We seek the biaxial strain in the (0001) plane at which the mean nearest-neighbour distance of WN (WC type) comes to 2.178 Å, within 0.001 Å. Each run is a calculation with AM05 in Quantum ESPRESSO 7.5. The settings open to calculation are -2.25, -1.5, -0.75 and 0 %.

The first run, at 0 %, gives 2.181 Å. At this stage the value is too high. Because stretching a crystal usually moves its atoms apart, the search moves to -1.5 %. The result is 2.175 Å.

The last two runs define a straight line. It meets the target at roughly -0.75 %, so the next run is at -0.75 %. The value is 2.178 Å. This value is close enough to the target of 2.178 Å. No further run is needed.